This search varies the strain along [001] under uniaxial stress for VNiCu (Imm2). The target volume per atom is 11.52 Å³, within 0.02 Å³. Each run is a calculation with PBEsol in VASP. The available settings are -3, -1.5, 0, +1.5 and +3 %. No other setting can be run.

Run 1 is at 0 %. It gives 11.37 Å³. The value is too low. We know that stretching a crystal usually gives it more volume. So we move to +1.5 %. The result is 11.45 Å³.

A straight line through the last two runs reaches the target at about +2.8 %. The nearest available setting is +3 %. It gives 11.52 Å³. This matches 11.52 Å³ within the tolerance. The search stops after three runs.